Among 12 crystals that contain aluminium, we seek a crystal whose band gap equals 1.797 eV to within 0.100 eV. Candidates are calculated one after the other with optB88-vdW, using SIESTA. The geometries on which these values rest were obtained by relaxation with PBE.

The table below gives the known mean atomic mass of every candidate.

```
candidate	structure	mean atomic mass (u)
AlCo2Ag	P-6m2	63
AlGa2P3	I-4m2	43
KTi2AlO6	P4/mmm	26
MnAl9HgMo	P-6m2	50
La2Al3Fe	R-3m	69
Ta4AlTe8	F-43m	136
ScAlGaInO6	R3	35
GaAlN2	I-42d	31
AlGa2In3P6	Pm	58
Al2O3	R-3c	20
Al3In3Sb4As2	Cm	89
V3Al3N8	R-3m	25
```

The selection relies on a trend found earlier for crystals that contain aluminium: a higher mean atomic mass mostly accompanies a smaller band gap.

Al2O3 is calculated first and gives 6.037 eV. The result exceeds the target. The next candidate is therefore Al3In3Sb4As2, whose mean atomic mass is higher at 89 u. Its result is 0.000 eV. A straight line through the last two results places the target at a mean atomic mass of about 68 u. Of the remaining candidates, La2Al3Fe comes nearest (69 u), and it gives 0.000 eV. The value lies below the target. Choosing a lower mean atomic mass, the next candidate is ScAlGaInO6 at 35 u, giving 2.864 eV. A straight line through the two latest results reaches the target at a mean atomic mass near 48 u. With 50 u, MnAl9HgMo is the nearest remaining candidate and gives 0.000 eV. The last two results, connected by a straight line, point to a mean atomic mass of about 41 u. The next candidate is therefore AlGa2P3, whose mean atomic mass of 43 u is closest. Its result is 1.734 eV. This crystal is therefore the one sought, and the search ends.